# A survey of crystals of three elements for a chosen mean nearest-neighbour distance

We seek, among 11 crystals of three elements, a crystal whose mean nearest-neighbour distance equals 2.15 Å to within 0.03 Å, calculating the mean nearest-neighbour distance of each candidate in turn with VASP 6.6.1 using SCAN. Each candidate's mean atomic mass, known from the outset, is collected in the table that follows.

```
candidate,structure,mean atomic mass (u)
Na2TeO3,P-3,36.93
InNiBi,half-Heusler,127.50
PbGeO3,cubic perovskite,65.57
TiSiO4,F-43m,23.32
GaTlSb2,P4/mmm,129.41
TiTaSi2,Pmmm,71.25
NbSiC2,P6_3mc,36.25
MgSiAs2,P3m1,50.56
ZnCd3N,Pm-3m,83.32
VPbS3,cubic perovskite,70.86
NbCu3Se4,P-43m,74.93
```

For crystals of three elements, earlier results show that the mean atomic mass and the mean nearest-neighbour distance mostly rise together, with a higher mean atomic mass usually coinciding with a larger mean nearest-neighbour distance, and the search made use of this. The search starts with MgSiAs2, for which the calculation gives 2.37 Å. The value lies above the target, which points to a candidate whose mean atomic mass is lower. For NbSiC2, with 36.25 u, the result is 1.96 Å. Joining the last two results by a straight line suggests a mean atomic mass near 42.88 u. The nearest remaining candidate is Na2TeO3, with 36.93 u, for which the result is 2.05 Å. Taken together, the results obtained so far and the rule that guided the search place the desired crystal at a mean atomic mass between 36.93 u and 50.56 u, yet none of the untried candidates falls within that window. The closest value came from Na2TeO3, at 2.05 Å.